## Finding the biaxial strain in the (100) plane that gives Sr3Ru2O7 (I4/mmm) a wanted volume per atom

Question: at what biaxial strain in the (100) plane is the volume per atom of Sr3Ru2O7 (I4/mmm) equal to 13.363 Å³, within 0.030 Å³? Method: PBE calculations with VASP. The choice is limited to -2.25, -1.5, -0.75 and 0 %, the only settings at which runs can be made.

A first run at −2.25 % gives 13.043 Å³. The value is too low. Since stretching a crystal usually gives it more volume, the next setting to try is −1.5 %, which gives 13.166 Å³.

A straight line through the last two runs reaches the target at about −0.30 %. The nearest available setting is 0 %, which gives 13.455 Å³. From the last two runs, a linear estimate puts the target at about −0.48 %. At −0.75 %, the nearest available setting, the result is 13.304 Å³. Neither −0.75 % nor 0 % lands within the tolerance, although their results lie on either side of 13.363 Å³. Of the two, −0.75 % comes closest, with 13.304 Å³. Linear interpolation suggests the target would be met at about −0.46 %.